Which of the crystals with the half-Heusler structure has the wanted band gap

One candidate at a time, OFR2 runs in VASP 6.6.1 look for a crystal among 9 crystals with the half-Heusler structure with a band gap of 0.652 eV, within 0.040 eV. From earlier calculations, the candidates have the following volumes per atom:

```
candidate  volume per atom (Å³)
NbCoGe                   14.997
LiInSn                   22.222
InCuSn                   20.942
InNiSn                   19.269
NbCoSi                   14.470
InAuPd                   20.379
HfAlAu                   19.935
TiAlAu                   18.343
InAuSn                   23.897
```

The choice is guided by earlier results for crystals with the half-Heusler structure: a larger volume per atom has mostly come with a smaller band gap.

The first candidate, InCuSn, gives 0.000 eV. The result is too low. Next comes TiAlAu, whose volume per atom is smaller (18.343 Å³). It gives 0.805 eV. The linear estimate from the last two results is a volume per atom of about 18.837 Å³. The closest remaining candidate is InNiSn, at 19.269 Å³: 0.000 eV. Search closed without a match. The results so far and the search rule place the wanted crystal at a volume per atom between 18.343 Å³ and 19.269 Å³, but none of the untried candidates falls in that range. The closest result was that of TiAlAu, at 0.805 eV.